Using PBEsol in the unnamed plane-wave code, we look for the biaxial strain in the (110) plane that brings the density of Cu3N (ReO3 type) to 6.32 g/cm³, within 0.01 g/cm³. Calculations are available at -1.6, -0.8, 0, +0.8 and +1.6 % and at no other settings.

The search begins with a run at -0.8 %, which gives 6.42 g/cm³. We know that stretching a crystal usually lowers its density. With the current value too high, this points to 0 % as the next setting, which gives 6.37 g/cm³.

A straight line through the last two runs reaches the target at about +0.80 %. The nearest available setting is +0.8 %, which gives 6.32 g/cm³. That is close enough to 6.32 g/cm³, and no further runs are needed.

For reference, the following table collects every run from this section in the order they were made.

| strain (%) | density (g/cm³) |
|---|---|
| -0.8 | 6.42 |
| 0 | 6.37 |
| 0.8 | 6.32 |